Which strain along [100] under uniaxial stress gives TaNb3AsP3 (Pmm2) a density of 8.161 g/cm³, within 0.005 g/cm³? We answer this with MACE-MPA-0 calculations in MACE. We restrict the search to -1.5, -0.75, 0, +0.75 and +1.5 %, since these are the only settings at which a run is possible.

At 0 %, our first run yields 8.140 g/cm³. The value so far is too low. Since stretching a crystal usually lowers its density, we move to −0.75 %, which gives 8.162 g/cm³. This result meets the target within the tolerance, and the search ends.